### Finding a target net spin moment per atom among films that contain chromium

Using PBEsol in Quantum ESPRESSO, we calculate the net spin moment per atom of 12 films that contain chromium one by one until one reaches 1.0 μB, within 0.1 μB.

Earlier calculations give the mean nearest-neighbour distance for every candidate, as listed below.

```
candidate        crystal structure                     film  mean nearest-neighbour distance (Å)
VCrO4(110)                    Cmcm                    4.6 Å                               1.8063
CrTe(10-10)                      –  10 Å, Te at the surface                               2.7717
CrFe2(001)                    Fmmm                   11.8 Å                               2.3927
KCrS2(11-20)                  R-3m                    3.6 Å                               2.4925
CrO2(100)                 P4_2/mnm                    4.4 Å                               1.7804
YCrO3(100)                    Pnma                    5.5 Å                               1.9476
CrAu3(111)              Cu3Au type                    4.7 Å                               2.7637
CsCrCl3(100)                  C2/m                   18.6 Å                               2.6014
Sr2CrO4(001)                I4/mmm                    6.3 Å                               2.1059
CrPdSiSb(10-10)                  –   7 Å, Si at the surface                               2.5154
NbCrO4(100)                  I-4m2                    5.8 Å                               1.8862
Li2CrF6(100)              P4_2/mnm                    6.9 Å                               1.7929
```

For films that contain chromium, previous results suggest a simple guide: where the mean nearest-neighbour distance is larger, the net spin moment per atom is mostly larger as well. The candidates are picked with this in mind.

1. We begin with KCrS2(11-20). Its net spin moment per atom comes out as 0.8 μB.
2. That is too low, so the next candidate has a larger mean nearest-neighbour distance: CrAu3(111), with 2.7637 Å. It gives 1.1 μB.

This crystal meets the target of 1.0 μB, and the search stops after two runs.